The search determines the pressure at which the volume per atom of Zr2Co2SbP (R3m) reaches 16.70 Å³ to within 0.02 Å³, using PBE calculations in VASP. The computed data cover only the settings 0, 1.5, 3 and 4.5 GPa.

Initially, at 0 GPa, the value is 17.20 Å³.

With the current value too high, the search moves to 3 GPa, because pressure lowers the volume per atom. This setting gives 16.87 Å³.

By a straight line through the two latest runs, the target lies at about 4.5 GPa, so 4.5 GPa is next, giving 16.71 Å³.

As this lies within the tolerance, no further runs are needed. The search took three runs.